The target was a density of 4.3 g/cm³, within 0.3 g/cm³, among 13 crystals with the rock-salt structure. Calculations used PBE in VASP, one candidate at a time. Each candidate's mean atomic mass was available in advance and is tabulated here.

```
candidate  mean atomic mass (u)
AlAs                       51.0
TaN                        97.5
TcN                        55.5
BN                         12.4
EuO                        84.0
BAs                        42.9
BaS                        84.7
MoN                        55.0
VB                         30.9
ZnTe                       96.5
HgO                       108.3
BP                         20.9
CdSe                       95.7
```

Earlier data on crystals with the rock-salt structure linked a higher mean atomic mass with a higher density in most cases. This relation, limited to crystals with the rock-salt structure, directed the search.

First, ZnTe was calculated. Its density came out as 6.7 g/cm³.

Too high. A lower mean atomic mass was sought, and BaS, at 84.7 u, gave 4.2 g/cm³.

It matched 4.3 g/cm³ within the tolerance, which identified it as the crystal looked for. The search took two runs.